This search looks for the strain along [001] under uniaxial stress that gives CsPbF3 (cubic perovskite) a transverse strain of −0.25 % ± 0.03 %. The runs are made with PBEsol in VASP. The available settings are limited to -1.5, -0.75, +0.75 and +1.5 %.

The first run is at −1.5 % and gives 0.27 %. So far the value is too high. It is known that a crystal that is stretched in one direction usually shrinks across it. This points to +0.75 % as the next setting. The result is −0.13 %.

The linear estimate from the last two runs is about +1.43 %. The next run uses the nearest available setting, +1.5 %, and gives −0.26 %. This matches the target of −0.25 % within the tolerance. The search stops here.